Consider BaAl4 (I4/mmm). Calculations with r2SCAN in VASP 6.6.1 are used to find the pressure at which its volume per atom equals 20.91 Å³, to within 0.10 Å³. We are restricted to the settings 0, 2, 4 and 8 GPa, and no other runs can be performed.

A first calculation at 0 GPa yields 23.58 Å³.
At this stage the value is too high. It is known that pressure lowers the volume per atom, and so the setting 2 GPa should bring the value closer to the target. The run gives 22.78 Å³.
The straight line through the two latest runs meets the target at about 6.7 GPa. Taking the nearest available setting, 8 GPa, we find 20.96 Å³.
That is close enough to 20.91 Å³ to meet the tolerance, and the search is therefore finished.